# Finding the strain along [1-100] under uniaxial stress that gives WSeS (P-3m1) the wanted minimum direct gap

Here we search for the strain along [1-100] under uniaxial stress that gives WSeS (P-3m1) a minimum direct gap of 1.823 eV, within 0.010 eV. Each run is a calculation with LDA in Quantum ESPRESSO. Before these calculations, the crystal structures had been relaxed with a different method, PBE+D3(BJ). The available settings are -2.4, -1.2, 0, +1.2 and +2.4 %, and runs can only be done at these values.

The calculation at +2.4 % comes first and gives 1.567 eV. Here is what we know so far: the first run used the end of the range, and its value is too low. The remaining settings all lie on one side of it. Trying 0 % next, we get 1.696 eV. If we draw a straight line through the last two results, it hits the target at about -2.4 %. We run the nearest available setting, -2.4 %, and get 1.822 eV. This falls within the tolerance, so the search is finished.